Maximum atomic spin moment across films with (001) faces: searching for a target value

Out of 13 films with (001) faces, the goal is one with a maximum atomic spin moment of 2.595 μB, within 0.100 μB. Candidates are calculated one after another with r2SCAN in VASP. Before these calculations, the structures had been relaxed with a different method, PBEsol.

Earlier calculations give the following densities of states near the Fermi level for the candidates:

```
candidate     crystal structure                    film  DOS within 0.2 eV of the Fermi level (states/eV per atom)
NiPd3(001)                 C2/c                   4.4 Å                                                      0.782
RbFeS2(001)                C2/c                   7.2 Å                                                      0.355
Co4Ni(001)                 Immm                  12.2 Å                                                      0.906
FeCo(001)                  P2/c                   8.0 Å                                                      0.629
MnCu2Sn(001)               Cmcm                   8.6 Å                                                      0.360
CoPd(001)                  C2/m                   8.7 Å                                                      0.786
Fe2CoNi(001)               Cmcm                   6.1 Å                                                      0.540
MnB(001)                   Pnma                   4.1 Å                                                      0.583
MnAu2(001)               I4/mmm                   8.7 Å                                                      0.375
Cr3Se4(001)                C2/m                  16.8 Å                                                      0.262
FeGe(001)                 P2_13                   4.6 Å                                                      0.649
NiCu(001)                     –  8 Å, Cu at the surface                                                      0.979
CoCu2(001)               I4/mmm                  22.0 Å                                                      0.659
```

Looking at earlier results for films with (001) faces, the ones with a higher density of states near the Fermi level mostly show a smaller maximum atomic spin moment, so the density of states near the Fermi level serves as a guide in the choice.

1. I started with Fe2CoNi(001), which gives 3.125 μB.
2. To bring the value down, the next candidate needs a higher density of states near the Fermi level. That is FeGe(001), with 0.649 states/eV per atom, which gives 2.650 μB.

So this crystal is the one, found after two runs.